# Search for the pressure that gives LaScO3 (P3m1) a target lattice parameter c

At which pressure does LaScO3 (P3m1) have a lattice parameter c of 5.6818 Å? A deviation of up to 0.0070 Å is accepted. The search uses WC calculations run in GPAW. The set of accessible settings is limited to 0, 1.5, 3 and 4.5 GPa.

The first run is made at 0 GPa. It gives 5.7837 Å.

The last result was too high. It follows from physics that pressure usually shortens the lattice parameters. The search accordingly proceeds to 3 GPa. The run gives 5.7040 Å.

By a straight line through the last two points, the target lies near 3.8 GPa. 4.5 GPa is the nearest setting available. It yields 5.6690 Å.

The settings 3 GPa and 4.5 GPa are neighbours in the range. The target of 5.6818 Å lies between their results. Neither result is within the tolerance. The closer one is 4.5 GPa, with 5.6690 Å. A straight line between the two results reaches the target at about 4.0 GPa.

The table that follows records each run of the procedure above in its order of execution.

\begin{tabular}{lr}
\hline
pressure (GPa) & c (Å) \\
\hline
0 & 5.7837 \\
3 & 5.7040 \\
4.5 & 5.6690 \\
\hline
\end{tabular}